# Finding the thickness of a film with (010) faces that gives HfTiN (Cmmm) a desired density of states near the Fermi level

Calculations with PBEsol in Quantum ESPRESSO are used to determine the thickness of a film with (010) faces at which HfTiN (Cmmm) reaches a density of states near the Fermi level of 0.755 states/eV per atom, allowing a deviation of 0.010 states/eV per atom. Calculations are available only at 3.7, 7.5, 11.2 and 14.9 Å, so the answer can be given only in terms of these settings.

The first setting tried is 11.2 Å, which gives 0.827 states/eV per atom. With the value too high and only one point available, it is unclear which way the setting should move, so a further run is made at 3.7 Å, where the result is 0.970 states/eV per atom. Turning back, since the last step went the wrong way, the next run at 14.9 Å gives 0.756 states/eV per atom. The result is thus within the tolerance, which concludes the search after three runs.